Here we search for the strain along [110] under uniaxial stress that gives LaYAl2O6 (I-42m) a volume per atom of 10.87 Å³, to within 0.01 Å³. The calculations are done with SevenNet-0, using SevenNet 0.13.0. We cannot choose any setting we like here. The only ones we can run are -1.2, 0, +1.2 and +2.4 %.

The search starts at 0 %, where the result is 10.75 Å³.

The value so far is too low. We know that stretching a crystal usually gives it more volume, so the next setting should lie on the side this points to. We try +2.4 %, which gives 10.87 Å³.

This is within the tolerance, so we stop. In total the search needed two runs.